Which of 15 crystals that contain tin reaches a density of 10.769 g/cm³, within 0.300 g/cm³? Candidates are calculated one after another with WC in SIESTA. The candidates, with their known mean atomic mass:

```
candidate  structure  mean atomic mass (u)
Au2PtSnO4      P-3m1                 96.47
Lu2In3Sn3       Pmm2                131.32
Ni3Sn2Bi2       C2/m                118.78
Si5Sn2C         Cmm2                 48.73
TiSnPb2O6     P4/mmm                 67.70
Li13Sn5        P-3m1                 37.99
GeSn3O8         Immm                 46.40
Ni3Cu3Sn2         Pm                 75.52
InAgSn2        P-3m1                115.03
La4Sn2Pb       I-42d                142.89
GeSnTe2       P4/mmm                111.63
Si4Sn            R3m                 46.21
Cu2HgSnS4      I-42m                 71.83
Cu2SnTe3        Imm2                104.77
Si5Ge6Sn          Cm                 57.91
```

Among crystals that contain tin, a higher mean atomic mass has mostly gone with a higher density in earlier results. The search uses this to choose candidates. Candidate one, TiSnPb2O6, yields 8.637 g/cm³. Au2PtSnO4 follows, chosen for its higher mean atomic mass of 96.47 u. Result: 10.727 g/cm³. The result lies within the tolerance, so the search stops at this crystal.